The lattice parameter c of Al3Pt2 (P-3m1) as we varied the pressure

What we set out to find was the pressure that brought the lattice parameter c of Al3Pt2 (P-3m1) to 5.1392 Å within 0.0060 Å, using LDA calculations in SIESTA 5.4.2. Only the settings 0, 4, 8, 12 and 16 GPa are admissible for the calculations.

At 0 GPa, the starting point, the calculation gave 5.1685 Å. At this point the value was too high. We knew that pressure usually shortens the lattice parameters, so we moved to 8 GPa, which gave 5.1034 Å. Joining the last two results with a straight line pointed to about 3.6 GPa for the target. The run at 4 GPa, the nearest available setting, gave 5.1352 Å. That was within the tolerance, so we stopped there.